VASP calculations with PBEsol guide the search. The target is a volume per atom of 9.56 Å³ for NbVC2 (P-6m2), within 0.01 Å³. We vary the biaxial strain in the (0001) plane. We restrict the search to the settings we can compute, which are -3, -2, -1 and 0 %.

Run one uses 0 % and yields 9.86 Å³. Our current result is too high. Because stretching a crystal usually gives it more volume, we choose -1 % next. That run gives 9.76 Å³.

The linear estimate from the last two runs is about -3.0 %. The nearest setting we can use is -3 %. The result is 9.56 Å³. We are within the tolerance now, and the search stops after three runs.